**Target transverse strain for BaSnO3 (cubic perovskite): search over strain along [110] under uniaxial stress**

This search targets a transverse strain of -0.195 %, within 0.040 %, for BaSnO3 (cubic perovskite), varying the strain along [110] under uniaxial stress. All runs use PBEsol in GPAW. Runs can be performed at -1.5, -0.75, +0.75 and +1.5 %, and at no other setting.

A first calculation at +1.5 % gives -0.341 %. It is known that a crystal that is stretched in one direction usually shrinks across it. As the value was too low, the search moved to -0.75 %, and the result was 0.179 %. Linear estimation from the last two runs places the target near +0.87 %. The closest available setting, +0.75 %, gives -0.173 %. This is within the tolerance, and the search was stopped after three runs.